What we set out to find was the strain along [0001] under uniaxial stress that brought the volume per atom of LiTaNbAgO6 (R3) to 12.152 Å³ within 0.010 Å³, using MACE-MPA-0 calculations in MACE 0.3.16. Only the settings -2, -1, 0, +1 and +2 % are admissible for the calculations.

Our first try was at 0 %, which came out at 12.040 Å³. At this point the value was too low. We knew that stretching a crystal usually gives it more volume, so we moved to +1 %, which gave 12.098 Å³. A straight line through the last two runs reached the target at about +1.9 %. The nearest setting available was +2 %, and it gave 12.158 Å³. This was close enough to 12.152 Å³, so no further runs were needed.